Task: find the strain along [11-20] under uniaxial stress at which the mean nearest-neighbour distance of W2Se3S (P-6m2) reaches 2.4895 Å within 0.0007 Å, using PBE+D3(BJ) calculations in VASP 6.6.1. Runs can be made at -3, -2, -1 and 0 % only.

First, at 0 %, the result is 2.4945 Å. The value is too high. Since stretching a crystal usually moves its atoms apart, the next setting is −1 %, which gives 2.4898 Å. This matches 2.4895 Å within the tolerance. The search ends after two runs.